Selection among films that contain phosphorus by ionisation energy

The search covers 11 films that contain phosphorus. Its aim is an ionisation energy of 4.57 eV, within 0.03 eV. Each step is one calculation with RPBE in GPAW. Relaxation of the structures was done separately, with PBEsol. Earlier calculations give the band gap of each candidate. The table lists these values.

\begin{tabular}{lrrr}
\hline
candidate & crystal structure & film & band gap (eV) \\
\hline
AlInAsP(010) & Cc & 8.2 Å & 1.406 \\
AlIn2P3(010) & Imm2 & 18.2 Å & 1.341 \\
GaP(110) & zinc blende & 3.8 Å & 1.961 \\
GaBP2(11-20) & P3m1 & 7.0 Å & 1.034 \\
Al5As2P3(100) & Imm2 & 7.9 Å & 1.347 \\
In2SbP(11-20) & R3m & 6.6 Å & 0.377 \\
GaIn2As2P(010) & Cm & 4.2 Å & 1.707 \\
AlGa2Sb2P(11-20) & P3m1 & 4.2 Å & 1.500 \\
AlGa2SbP2(11-20) & – & 8 Å, Sb at the surface & 0.951 \\
Ga4Sb2AsP(010) & Cm & 10.3 Å & 0.755 \\
Al2Ga4BiSbP4(11-20) & – & 8 Å, Bi at the surface & 0.905 \\
\hline
\end{tabular}

For films that contain phosphorus, the band gap and the ionisation energy tend to rise together. A larger band gap usually means a higher ionisation energy. The search uses this pattern. For Al5As2P3(100), the first candidate, the ionisation energy is 5.55 eV. The target is lower. Hence Ga4Sb2AsP(010) is tried, whose band gap is smaller at 0.755 eV. Its value is 4.58 eV. This crystal is the one that was looked for.